We search 10 crystals of two elements for a bulk modulus of 135.85 GPa within 10.00 GPa, calculating each candidate separately with WC in SIESTA.

From earlier calculations, the volume per atom of every candidate is known:

| candidate | volume per atom (Å³) |
|---|---|
| PtSn2 (fluorite) | 22.911 |
| WSi2 (I4/mmm) | 13.485 |
| NbC (rock salt) | 11.123 |
| Mg2Ge (antifluorite) | 21.757 |
| BaS2 (C2/c) | 28.622 |
| ZrO2 (P4_2/nmc) | 11.149 |
| VN (WC type) | 8.467 |
| GaP (zinc blende) | 20.513 |
| Ti2Pt (antifluorite) | 18.512 |
| Li2S (P6_3/mmc) | 13.994 |

Earlier results for crystals of two elements show that those with a larger volume per atom mostly have a lower bulk modulus. This guides the choice among the candidates.

Mg2Ge comes first and gives a bulk modulus of 55.18 GPa. That is too low, so the next candidate has a smaller volume per atom: Ti2Pt, at 18.512 Å³. It gives 148.17 GPa. From a straight line through the last two points, the target lies at a volume per atom near 18.942 Å³. The nearest remaining crystal, GaP at 20.513 Å³, returns 84.54 GPa. After three runs, the search stops with no crystal found. The results and the search rule place the volume per atom of the wanted crystal between 18.512 Å³ and 20.513 Å³. No untried candidate lies in this interval. The nearest value comes from Ti2Pt, with 148.17 GPa.